Among 14 crystals that contain germanium, which one has a band gap of 2.053 eV, within 0.200 eV? To answer this, we calculate the band gap with MS2 in VASP, one candidate after another. Before these calculations, all structures were relaxed with PBEsol.

The table gives the mean atomic mass of each candidate. These values are known in advance.

| candidate | structure | mean atomic mass (u) |
|---|---|---|
| SiGeO4 | P6_3mc | 27.5 |
| GeSnO4 | P2_1/m | 42.6 |
| ZrGeO4 | I4_1/a | 38.0 |
| WMoSi3Ge | Cm | 72.8 |
| Rb2Ge2Br3Cl3 | P-4m2 | 66.2 |
| Ge3N4 | Fd-3m | 39.1 |
| NiRuSiGe | Pm | 65.1 |
| PtIrSiGe | P2_1/m | 122.0 |
| GeO2 | rutile | 34.9 |
| TiTaGe2O6 | Fm-3m | 47.0 |
| Si3GeO8 | C2 | 23.7 |
| Pt4Si3Ge | Pm | 117.2 |
| Si2GeN4 | P2_1/m | 26.4 |
| Pd4SiGe3 | Pm | 84.0 |

The choice is guided by a trend. For crystals that contain germanium, those with a higher mean atomic mass mostly show a smaller band gap.

First, SiGeO4 is calculated. Its band gap is 4.696 eV. This is too high. The next candidate should have a higher mean atomic mass. We take WMoSi3Ge, with a mean atomic mass of 72.8 u. It gives 0.000 eV. On a linear estimate, the target corresponds to a mean atomic mass of about 53.0 u. The nearest remaining candidate is TiTaGe2O6, with a mean atomic mass of 47.0 u. It yields 0.000 eV. The value is too low. A lower mean atomic mass is called for, so GeO2 comes next (34.9 u). The result is 1.926 eV. This crystal meets the requirement, and the search ends.